At which biaxial strain in the (0001) plane does GaAlN2 (R-3m) attain a strain normal to the plane of 0.259 % (tolerance 0.050 %)? This is addressed with revPBE+D3 calculations performed in SIESTA. Calculations are available only at the following settings: -2, -1, +1 and +2 %.

The first setting, +2 %, yields -0.480 %.

It is known that a crystal that is stretched in a plane usually gets thinner across it. As the value so far is too low, the search moves to -1 %, which gives 0.240 %.

This meets the target of 0.259 % within tolerance, and the search stops.